The search is for one of 8 crystals of the Cu3Au type with a bulk modulus of 106.63 GPa, give or take 7.00 GPa. Each candidate is calculated in turn with PBEsol in VASP 6.6.1. Previous calculations provide a starting point: the volume per atom of each candidate, shown here.

| candidate | volume per atom (Å³) |
|---|---|
| ZrPt3 | 15.96 |
| ZnAu3 | 16.26 |
| BaIn3 | 29.61 |
| Au3Pd | 16.34 |
| NaHg3 | 23.25 |
| Fe3Si | 10.95 |
| NaTl3 | 27.05 |
| Al3Pt | 14.84 |

For crystals of the Cu3Au type, earlier results show that volume per atom and bulk modulus tend to move in opposite directions: a larger volume per atom mostly means a lower bulk modulus. We use this to pick the next candidate.

The search begins with Fe3Si, giving 207.46 GPa. The value lies above the target. A crystal with a larger volume per atom should help, so Au3Pd (16.34 Å³) is next, giving 182.89 GPa. That is too high, so the next pick has a larger volume per atom: NaHg3, at 23.25 Å³. It gives 30.26 GPa. The trail ends here without a match. The pattern in the data points to a volume per atom somewhere between 16.34 Å³ and 23.25 Å³, but no candidate that is still untested lies in that range. Of the crystals we did try, Au3Pd came nearest, with 182.89 GPa.